**Effect of pressure on the mean nearest-neighbour distance of Zr2TiO6 (Immm), with a target value in view**

I search for the pressure that brings the mean nearest-neighbour distance of Zr2TiO6 (Immm) to 2.148 Å ± 0.001 Å, calculating with rigid-ion Morse in LAMMPS. Runs are available at 0, 1.5, 3 and 6 GPa and at no other settings.

At 0 GPa, the result is 2.165 Å. My current result is too high, and pressure usually brings the atoms closer together. I therefore chose 3 GPa and obtained 2.156 Å. A straight line through the last two runs reaches the target at about 5.7 GPa. The nearest available setting is 6 GPa, which gives 2.148 Å. It matches the target of 2.148 Å within the tolerance. Search complete.